Calculations with r2SCAN+rVV10 in VASP, made for one candidate at a time, are to find which of 14 crystals that contain nitrogen has a formation energy of −1.0371 eV/atom, within 0.0800 eV/atom.

Earlier calculations give the volume per atom of each candidate, as listed below.

| candidate | structure | volume per atom (Å³) |
|---|---|---|
| InBN2 | P-62m | 12.2 |
| GaP2N3 | Cmcm | 11.0 |
| BN | P6_3/mmc | 8.8 |
| Al3B5N8 | Amm2 | 10.9 |
| Sc5BN6 | R32 | 12.4 |
| Ta2VN3 | P-6 | 10.7 |
| InBPN | Pmm2 | 17.7 |
| CoC2S2N2 | C2/m | 14.9 |
| ZnGeN2 | P-6m2 | 12.7 |
| GaBN2 | P-62m | 11.2 |
| Al2Ga2SbN3 | Cm | 16.6 |
| Ga5BN6 | P-62m | 12.4 |
| TaRuN | P4/nmm | 11.9 |
| TiNbCN | P3m1 | 10.4 |

The choice of candidates rests on earlier results for crystals that contain nitrogen: in these, a larger volume per atom usually comes with a higher formation energy.

The search starts with TiNbCN, which gives −1.2297 eV/atom.

Since the value is too low, Al3B5N8 is chosen next for its larger volume per atom of 10.9 Å³. It yields −1.0607 eV/atom.

It is thus the crystal that was looked for.